What share of Y replaced by Bi brings the band gap of YCuO2 (R-3m) to 1.94 eV, within 0.10 eV? This was settled by calculations with r2SCAN, using VASP. Runs can only be carried out at the following settings: 0, 33.3, 66.7 and 100 %.

A first run was made at 0 % and gave 2.96 eV. Since the first run already used an extreme setting and its value came out too high, the search could only continue in one direction. The next run was made at 33.3 %, which gave 2.58 eV.

From a straight line through the last two runs, the target is expected at about 89 %. The closest available setting is 100 %, and it gave 0.76 eV. A straight line through the last two runs reaches the target at about 57 %. The nearest available setting, 66.7 %, was run next and gave 1.89 eV. The target of 1.94 eV is met within the tolerance, so no further runs were needed.